To identify which of 9 crystals of three elements has a density of 5.11 g/cm³ within 0.20 g/cm³, we compute the density of individual candidates sequentially with PBE in the unnamed code. The following table gives the known mean atomic mass for all candidates.

| candidate | structure | mean atomic mass (u) |
|---|---|---|
| SrLaMg6 | Amm2 | 46.5 |
| Zr3SnSe | Pm-3m | 94.3 |
| Zr3Ti2C5 | R-3m | 42.9 |
| Li6AlB3 | Pm-3 | 10.1 |
| La2LuAs3 | I4/mmm | 112.9 |
| AlIn2As3 | Cc | 80.2 |
| La2Hf3C | R-3m | 137.6 |
| KNa3Ge | Pm-3m | 36.1 |
| Sc2NF3 | P2_1 | 26.8 |

Earlier results for crystals of three elements show that those with a higher mean atomic mass mostly also have a higher density. This tendency guides the choice of candidates. We begin with KNa3Ge, for which the density comes out as 1.54 g/cm³. With the result too low, AlIn2As3 is selected for its higher mean atomic mass (80.2 u). Its calculated value is 4.88 g/cm³. A straight line through the last two results places the target at a mean atomic mass of about 83.2 u. Among the remaining candidates, Zr3SnSe (94.3 u) comes closest and gives 5.21 g/cm³. Its result meets the target of 5.11 g/cm³, so this is the crystal that was looked for.